At which biaxial strain in the (100) plane does the minimum direct gap of Si2GeO6 (C222) come to 7.270 eV within 0.020 eV? This was determined from a series of PBE0@PBE calculations performed with GPAW. Structural relaxation had been carried out with PBEsol before the present calculations. Runs are available at 0, +1.2, +2.4 and +3.6 % and at no other settings.

We began at +3.6 %, which yields 6.902 eV. An undershoot at the very first run, which used the outermost setting, leaves a single direction open. Moving one step in that direction, to +2.4 %, gives 7.096 eV. From the last two runs, a linear estimate puts the target at approximately +1.3 %. At +1.2 %, the closest available setting, the value is 7.258 eV. This meets the target within the tolerance, and the search is therefore complete.

The following table gives every run mentioned above, in the sequence in which the runs were carried out.

| strain (%) | minimum direct gap (eV) |
|---|---|
| 3.6 | 6.902 |
| 2.4 | 7.096 |
| 1.2 | 7.258 |